## Selection by band gap among crystals that contain mercury

r2SCANh calculations in VASP, one candidate at a time, seek a band gap of 2.381 eV (within 0.060 eV) among 11 crystals that contain mercury. Structures had been relaxed with PBEsol before these calculations. Known mean atomic mass of the candidates:

<table>
<tr><th>candidate</th><th>structure</th><th>mean atomic mass (u)</th></tr>
<tr><td>Mg2Hg2SeS3</td><td>P3m1</td><td>78</td></tr>
<tr><td>HgPbO2</td><td>R-3m</td><td>110</td></tr>
<tr><td>HgCdTe2</td><td>Cm</td><td>142</td></tr>
<tr><td>SrHgO2</td><td>R-3m</td><td>80</td></tr>
<tr><td>Mg2ZnHgSe2S2</td><td>Amm2</td><td>67</td></tr>
<tr><td>ZnHgSe2</td><td>R3m</td><td>106</td></tr>
<tr><td>Mg5Cd2Hg3TeSeS8</td><td>Pm</td><td>71</td></tr>
<tr><td>Cd3HgTe4</td><td>P-43m</td><td>131</td></tr>
<tr><td>Mg3HgSe2S2</td><td>Amm2</td><td>62</td></tr>
<tr><td>Cd2HgSe3</td><td>P3m1</td><td>110</td></tr>
<tr><td>LiGaHg2Te4</td><td>I-4</td><td>124</td></tr>
</table>

Earlier results for crystals that contain mercury show that a higher mean atomic mass mostly goes with a smaller band gap. This guides the choice among the candidates.

The search starts with Cd2HgSe3, whose band gap comes out as 0.849 eV. This is too low, so a crystal with a lower mean atomic mass comes next: Mg3HgSe2S2, with 62 u. It gives 2.401 eV. Mg3HgSe2S2 meets the target of 2.381 eV with 2.401 eV, after two runs.